**Target work function: a search among films with (100) faces**

Target: a work function of 4.37 eV, within 0.08 eV, among 10 films with (100) faces. Candidates are calculated sequentially with LDA in the unnamed code.

Earlier calculations give the following values of mean nearest-neighbour distance for the candidates.

```
candidate          crystal structure                     film  mean nearest-neighbour distance (Å)
Si2Ge3C(100)                    Imm2                    5.5 Å                                2.044
CuRhF8(100)                     Imm2                    6.2 Å                                1.788
Ni4PtSi2Ge(100)                    –   9 Å, Pt at the surface                                2.284
NiGe(100)                          –   8 Å, Ge at the surface                                2.322
Ti3Ir3Se2O10(100)                  –  10 Å, Se at the surface                                2.001
V2CuO6(100)                      P-1                    6.7 Å                                1.714
Ta5W7Mo2(100)                      –  11 Å, Mo at the surface                                2.659
AlNi3Ge2(100)                      –   8 Å, Al at the surface                                2.311
SrLaCuO4(100)                   I4mm                    7.6 Å                                2.055
TiIrO4(100)                        –   10 Å, O at the surface                                1.905
```

For films with (100) faces, earlier calculations indicate that a smaller work function mostly accompanies a larger mean nearest-neighbour distance. The candidates are ranked accordingly. We begin with Ti3Ir3Se2O10(100), which gives 6.02 eV. Since the value is too high, NiGe(100) is tried next because of its larger mean nearest-neighbour distance of 2.322 Å. Its result is 4.88 eV. The result lies above the target. We therefore move to a larger mean nearest-neighbour distance and try Ta5W7Mo2(100) (2.659 Å), which gives 4.38 eV. With this result inside the tolerance, the crystal sought has been found.